### A search over the biaxial strain in the (11-20) plane for a target mean nearest-neighbour distance of AlP (NiAs type)

I ask at which biaxial strain in the (11-20) plane the mean nearest-neighbour distance of AlP (NiAs type) reaches 2.487 Å, within 0.002 Å, and answer this with PET-OMAD-S calculations in UPET. Only the settings -2.25, -1.5, -0.75 and 0 % could be computed, so the answer has to be chosen from among them.

The initial run at 0 % gives a value of 2.514 Å.

At this point my result was too high. It is known that stretching a crystal usually moves its atoms apart, so the next setting I chose was -1.5 %, and it yielded 2.486 Å.

This matches the target of 2.487 Å within the tolerance, so I stopped the search after two runs.

By interpolation between the runs, a value of exactly 2.487 Å corresponds to roughly -1.446 %.